The question here is which of 11 crystals that contain lead has a maximum zone-centre phonon frequency without LO shift of 652.8 cm⁻¹, within 20.0 cm⁻¹. The maximum zone-centre phonon frequency without LO shift is calculated one candidate at a time with PET-OMat-S in UPET. For every candidate, the mean atomic mass is already available, as shown below.

| candidate | structure | mean atomic mass (u) |
|---|---|---|
| Si3Pb3P8 | P-6 | 68.1 |
| Si4Ge5Pb2C | P3m1 | 75.2 |
| Ge5Pb | C2/m | 95.1 |
| Pb5SeS4 | C2/m | 124.3 |
| BaV2PbO6 | P-6m2 | 54.2 |
| Zr2Pb3Se7 | I4/mmm | 113.1 |
| GeSn3Pb4 | Cm | 157.2 |
| Pb5TeS4 | I-4m2 | 129.2 |
| CdPb4S5 | P-6m2 | 110.2 |
| ZnSnPbCl6 | P312 | 67.1 |
| LaAl2PbO6 | R32 | 49.6 |

For crystals that contain lead, previous calculations suggest that a higher mean atomic mass usually goes together with a smaller value of the maximum zone-centre phonon frequency without LO shift. The search made use of this trend. Pb5SeS4 is calculated first, with a result of 205.9 cm⁻¹. The result lies below the target, so BaV2PbO6 is tried next, as its mean atomic mass is lower (54.2 u). It gives 647.6 cm⁻¹. This is within the tolerance of the target, so this crystal is the one that was looked for.